Identification of a crystal with a prescribed electron affinity among films with (11-20) faces

Among 11 films with (11-20) faces, the one with an electron affinity of 3.0 eV, within 0.2 eV, is sought. The electron affinity is calculated for one candidate at a time with WC in SIESTA 5.4.2. Structural relaxation was carried out with PBE before the calculations reported here.

For each candidate, the band gap has been obtained in earlier calculations. These values are collected in the table below.

| candidate | crystal structure | film | band gap (eV) |
|---|---|---|---|
| In2CO(11-20) | R3m | 3.7 Å | 0.452 |
| CaBe2CS(11-20) | P3m1 | 5.1 Å | 1.184 |
| InCuSeS(11-20) | P3m1 | 4.0 Å | 1.148 |
| Ga2InAs3(11-20) | P3m1 | 4.2 Å | 1.621 |
| MgZnO2(11-20) | P3m1 | 8.2 Å | 2.144 |
| Ga2AsP(11-20) | R3m | 4.0 Å | 1.841 |
| Ca2ClF3(11-20) | R3m | 7.8 Å | 5.533 |
| CsK3Cl4(11-20) | R-3m | 4.6 Å | 5.210 |
| LaYO3(11-20) | P3m1 | 7.6 Å | 3.364 |
| Zn5Te3Se2(11-20) | R3m | 8.5 Å | 1.903 |
| GaAlP2(11-20) | R3m | 5.8 Å | 0.452 |

The choice of the next candidate was guided by earlier results for films with (11-20) faces, according to which the electron affinity mostly falls as the band gap rises. The search is started with CaBe2CS(11-20), which gives 1.9 eV. With the result below the target, In2CO(11-20) is selected next for its smaller band gap of 0.452 eV. This yields 4.5 eV. A linear estimate from the two most recent results points to a band gap of about 0.874 eV. The nearest remaining candidate is InCuSeS(11-20), with 1.148 eV, for which 4.0 eV is obtained. No further candidate was identified. On the basis of the calculated values and the rule applied throughout the search, a band gap between 1.148 eV and 1.184 eV would be required, and no untried crystal lies in this range. The closest value obtained was 4.0 eV, for InCuSeS(11-20).